We search 10 crystals of space group I-4 for one with a Debye temperature of 166 K, within 5 K. Each candidate is calculated separately with PET-OMAD-S in UPET.

For each candidate, the mean nearest-neighbour distance is known from earlier calculations:

| candidate | mean nearest-neighbour distance (Å) |
|---|---|
| AlAgSiTe4 | 2.5892 |
| Li2GaInTe4 | 2.6730 |
| Al2CdS4 | 2.2995 |
| TiZnCuAgS4 | 2.2997 |
| CaMo2PbO8 | 1.9028 |
| AlPSe4 | 2.2597 |
| CaGa2Se4 | 2.4832 |
| Cd2SiGeP4 | 2.3362 |
| HfCuAgHgS4 | 2.3502 |
| AlGaAg2Se4 | 2.4581 |

Among crystals of space group I-4, mean nearest-neighbour distance and Debye temperature mostly move in opposite directions: a larger mean nearest-neighbour distance tends to mean a lower Debye temperature. This guides our choice.

1. For AlGaAg2Se4, the first candidate, the Debye temperature is 187 K.
2. Since the result is too high, the next candidate has a larger mean nearest-neighbour distance: CaGa2Se4, at 2.4832 Å, giving 194 K.
3. For CaGa2Se4, the value moved away from the target. The mean nearest-neighbour distance does not explain everything, so we keep searching. Since the result is too high, the next candidate has a larger mean nearest-neighbour distance: AlAgSiTe4, at 2.5892 Å, giving 202 K.
4. Against the rule of thumb, AlAgSiTe4 moves away from the target. The mean nearest-neighbour distance is not all that matters. Since the result is too high, the next candidate has a larger mean nearest-neighbour distance: Li2GaInTe4, at 2.6730 Å, giving 167 K.

The result meets the target of 166 K, so this is our crystal.